Biaxial strain in the (100) plane as a control parameter for the mean nearest-neighbour distance of W3MoSi6Ge2 (C2/m)

For W3MoSi6Ge2 (C2/m), the biaxial strain in the (100) plane is sought at which the mean nearest-neighbour distance comes to 2.6249 Å, with a tolerance of 0.0030 Å. Each run is a PET-OMat-S calculation in UPET 0.3.1. Calculations are available only at -3, -2, -1 and 0 %.

Beginning at -2 %, the calculation returns 2.5926 Å.

It is known that stretching a crystal usually moves its atoms apart. Given a result that is too low, the search continued with -1 %, which gave 2.6119 Å.

A straight line through the previous two results crosses the target at about -0.3 %. Taking the nearest available setting, 0 %, yields 2.6255 Å.

This meets the target 2.6249 Å within the tolerance, and no further run is needed.